This search targets a mean nearest-neighbour distance of 3.0757 Å, within 0.0040 Å, for KMgSb (P4/nmm), varying the biaxial strain in the (110) plane. All runs use LDA in VASP 6.6.1. Runs can be performed at -4.5, -3, -1.5 and 0 %, and at no other setting.

The first run, at 0 %, gives 3.1023 Å. It is known that stretching a crystal usually moves its atoms apart. As the value was too high, the search moved to −3 %, and the result was 3.0466 Å. The linear estimate from the last two runs is about −1.4 %. The run is made at −1.5 %, the nearest available setting, and gives 3.0750 Å. This is within the tolerance, and the search was stopped after three runs.

The runs described above are given in the table below in chronological order.

| strain (%) | mean nearest-neighbour distance (Å) |
|---|---|
| 0 | 3.1023 |
| −3 | 3.0466 |
| −1.5 | 3.0750 |